The task is to find a crystal with a density of 17.00 g/cm³, within 0.20 g/cm³, among 12 crystals of space group Fm-3m that contain tungsten. Each candidate is calculated separately with EAM in LAMMPS.

The table below lists the mean atomic masses of the candidates, which are already known.

| candidate | mean atomic mass (u) |
|---|---|
| AgW3 | 165 |
| CoW3 | 153 |
| CuW3 | 154 |
| W3Mo | 162 |
| Au3W | 194 |
| Ta3W | 182 |
| Fe3W | 88 |
| TaW3 | 183 |
| FeW3 | 152 |
| Ag3W | 127 |
| NiW3 | 153 |
| AuW3 | 187 |

For crystals of space group Fm-3m that contain tungsten, previous results link the two properties. A higher mean atomic mass usually comes with a higher density. This guides the choice.

Starting with CoW3, we obtain 16.68 g/cm³.

Too low a result points to a crystal with a higher mean atomic mass. The choice is CuW3, with 154 u. It yields 16.66 g/cm³.

Against the rule of thumb, CuW3 lies further from the target than before. The mean atomic mass is therefore not the only influence. The search goes on. The next candidate, W3Mo, has a higher mean atomic mass of 162 u, since the last result was too low. It gives 16.91 g/cm³.

This meets the target of 17.00 g/cm³ within the tolerance. The crystal sought has been found after three runs.